We want to find the biaxial strain in the (001) plane at which the density of PtIrSi2 (Pmn2_1) comes to 12.97 g/cm³, to within 0.03 g/cm³, using PBEsol calculations in Quantum ESPRESSO. The available settings are -2, -1, 0, +1 and +2 %, and any answer must come from this list.

The search begins at +1 %, with a result of 12.62 g/cm³.
Our current value was too low. Physics helps here: stretching a crystal usually lowers its density. That fixes the side of the next setting, -1 %, and the run there gave 12.91 g/cm³.
We are closer but not there yet, so we continued in the same direction to -2 %. It gives 13.05 g/cm³.
The target of 12.97 g/cm³ lies between the results for -2 % and -1 %, which are neighbouring settings, but neither result falls within the tolerance. The closest is -1 %, at 12.91 g/cm³. A straight line between the two results reaches the target at about -1.4 %.